### Searching among crystals that contain hafnium for a chosen density

A density of 11.736 g/cm³, within 0.200 g/cm³, is the target. The 12 candidates are crystals that contain hafnium, and each is calculated individually with MACE-MPA-0 in MACE.

The mean atomic mass of each candidate is already known and listed below.

| candidate | mean atomic mass (u) |
|---|---|
| HfNbAl4C6 (C2/m) | 38 |
| Hf2VN3 (I4/mmm) | 75 |
| ZrHfGe2O8 (Amm2) | 45 |
| Hf2NbC2N (P3m1) | 81 |
| Hf3GeO8 (P4/mmm) | 61 |
| NaLaHf2O6 (P4/mmm) | 61 |
| Ca2HfSnO6 (Pmm2) | 47 |
| HfZnCu2Se4 (I-4) | 86 |
| HfPbO3 (P4mm) | 87 |
| Zr2HfN3 (C2/m) | 67 |
| MgHfZnSiO6 (R3) | 39 |
| Hf5NbC6 (C2/m) | 88 |

For crystals that contain hafnium, earlier results link mean atomic mass and density. Those with a higher mean atomic mass mostly have a higher density. This relation guides the choice.

The first candidate is MgHfZnSiO6. Its density comes out as 6.315 g/cm³.

A result that is too low calls for a higher mean atomic mass. The candidate Hf2NbC2N has 81 u. It yields 11.338 g/cm³.

A straight line through the last two points indicates a mean atomic mass of about 84 u, and HfZnCu2Se4, whose mean atomic mass of 86 u is the nearest among the rest, returns 6.021 g/cm³.

With HfZnCu2Se4, the search moved away from the target despite the rule of thumb. The mean atomic mass is only part of the picture. Being below the target, this calls for a candidate with a higher mean atomic mass. Hf5NbC6, at 88 u, gives 11.847 g/cm³.

The search concludes with Hf5NbC6. Its result of 11.847 g/cm³ meets the target of 11.736 g/cm³.